Finding the biaxial strain in the (001) plane that gives Mg4ReN4 (P-43m) its desired in-plane stress

At which biaxial strain in the (001) plane does the in-plane stress of Mg4ReN4 (P-43m) reach 5.140 GPa, within 0.600 GPa? Calculations with MACE-MPA-0 in MACE are used to answer this question. Calculations are available only at the following settings: -3, -1.5, +1.5 and +3 %.

At −3 %, the starting point, the calculation returns −7.571 GPa. It is well established that more stretching needs more tensile stress. As the current result was too low, the setting −1.5 % was the sensible next choice, and it returned −3.500 GPa. The two latest results, joined by a straight line, suggest about +1.7 %. At +1.5 %, the closest available value, the calculation gives 2.855 GPa. A straight line through the previous two results meets the target at approximately +2.6 %. Running at the nearest available setting, +3 %, gives 4.844 GPa. This meets the target within the tolerance, and four runs were needed in all.